## Screening crystals that contain molybdenum for a target volume per atom

The aim is to identify, among 14 crystals that contain molybdenum, a crystal whose volume per atom is 13.17 Å³ within 0.60 Å³. Candidates are calculated sequentially with PBE, using VASP.

For each candidate, the mean atomic mass is known in advance. The values are as follows.

| candidate | structure | mean atomic mass (u) |
|---|---|---|
| W3Mo | P4/mmm | 162 |
| TaMo3 | Cu3Au type | 117 |
| Li2Mo3Sb | P4/mmm | 71 |
| W3MoGe8 | P4/mmm | 102 |
| MoSi3 | Fm-3m | 45 |
| HfMoTe6 | Pm | 130 |
| W2Mo | Ccce | 155 |
| Mo3P5 | Pm-3m | 55 |
| HfMoTe5 | F-43m | 130 |
| Cr2MoGe6 | Immm | 71 |
| VMoTe4 | P-6m2 | 110 |
| Rh3MoB | Pm-3m | 83 |
| MoSi4 | Fmmm | 42 |
| RuMo3 | P-6m2 | 97 |

Earlier results for crystals that contain molybdenum show that those with a higher mean atomic mass mostly have a larger volume per atom. This guides the choice of candidates.

For the first candidate, RuMo3, the volume per atom comes out as 15.46 Å³. With the value too high, the next choice is Rh3MoB, whose mean atomic mass of 83 u is lower. The calculation gives 13.53 Å³. The value is within the tolerance of the target, so this is the crystal that was looked for, and two runs were needed.